### Tuning the bulk modulus of PbTiO3 (P4mm) by strain along [001] under uniaxial stress

To find out which strain along [001] under uniaxial stress brought the bulk modulus of PbTiO3 (P4mm) to 75 GPa (within 1 GPa), I did a series of calculations in Quantum ESPRESSO 7.5 with PBEsol. Runs were possible at -1.5, -0.75, 0, +0.75 and +1.5 % and at no other settings.

The first run, at 0 %, gave 85 GPa. The value was above the target, but a single run gave no direction, so I tried +1.5 % as well. That gave 71 GPa.

A linear estimate from the previous two points gave about +1.07 %. I ran the nearest available setting, +0.75 %, which gave 78 GPa. In the end there was no suitable setting. The target of 75 GPa fell between the results of +0.75 % and +1.5 %, adjacent settings whose values both lay outside the tolerance. The nearer one was +0.75 %, with 78 GPa, and a linear estimate placed the target near +1.07 %.